On the biaxial strain in the (100) plane required for a given mean nearest-neighbour distance of K4CuAgP2 (C2/m)

This section seeks the biaxial strain in the (100) plane that brings the mean nearest-neighbour distance of K4CuAgP2 (C2/m) to 2.8304 Å within 0.0020 Å, using a series of SevenNet-l3i5 calculations in SevenNet. The set of settings at which calculations were possible is limited to 0, +0.5, +1 and +1.5 %.

The starting point is 0 %, for which the calculation returns 2.8276 Å.

At this stage the result is too low. It is known that stretching a crystal usually moves its atoms apart, and the search therefore moves to +0.5 %. This setting gives 2.8353 Å. The search ends without a suitable setting. Although 2.8304 Å lies between the results for 0 % and +0.5 %, which are adjacent among the available settings, both fall outside the tolerance. Of these, 0 % comes closest, giving 2.8276 Å, and a straight line between the two results would reach the target near +0.18 %.